Mg2ZnCdO4 (R-3m), band gap. Want 2.152 eV, within 0.020 eV. Will scan pressure. LDA (VWN) calculations in FLEUR MaX-R8.1. Crystal structures: relaxed with r2SCAN first. The values here were calculated on those. Settings are limited to 0, 5, 10 and 15 GPa. Other values cannot be run.

Initial setting 10 GPa. Got 2.039 eV.

Too low. One run does not show which way to go. Second run at 15 GPa: 2.148 eV.

That is within the tolerance. We stop here.